The question is at which strain along [001] under uniaxial stress the band gap of SiGeSn2O8 (Cmm2) reaches 1.82 eV, within 0.02 eV. I answer it with PBEsol calculations in VASP 6.6.1. I can run the calculation at -4.5, -3, -1.5 and 0 % and at no other setting.

A first calculation at -3 % yields 1.69 eV. That is too low, and one run does not tell me which direction to go, so I tried -4.5 % next. It gives 1.83 eV. That is within tolerance, so I stopped there.